**A search among crystals of space group P-4m2 that contain germanium for a given band gap**

We ask which of 11 crystals of space group P-4m2 that contain germanium has a band gap of 0.20 eV, within 0.05 eV, and calculate the band gap one candidate at a time with WC in GPAW.

The following table collects the volume per atom of the candidates, taken from earlier calculations.

\begin{tabular}{lr}
\hline
candidate & volume per atom (Å³) \\
\hline
SiGe3 & 22.18 \\
Si7Ge & 20.41 \\
Ge3Sn & 25.74 \\
SiGe2Sn & 24.74 \\
GeSnC2 & 13.87 \\
GeSnO4 & 10.60 \\
GeSnPb2 & 34.61 \\
Fe4Co2SiGe & 11.03 \\
Ge3Pb & 27.03 \\
Si3Ge & 20.74 \\
SiGeSn2C4 & 13.37 \\
\hline
\end{tabular}

Among crystals of space group P-4m2 that contain germanium, a larger volume per atom mostly goes with a smaller band gap, according to earlier results. The search uses this to pick the next candidate.

The search starts with GeSnC2 and yields 1.26 eV. Since the value lies above the target, we choose a larger volume per atom and calculate GeSnPb2 (34.61 Å³), which gives 0.00 eV. The value falls short, so we move to Ge3Pb, with a smaller volume per atom of 27.03 Å³. It returns 0.00 eV. Too low. The next candidate, SiGe2Sn, has a smaller volume per atom (24.74 Å³) and yields 0.00 eV. Since the value lies below the target, we choose a smaller volume per atom and calculate SiGe3 (22.18 Å³), which gives 0.19 eV. That matches the target of 0.20 eV, and the search stops after five runs.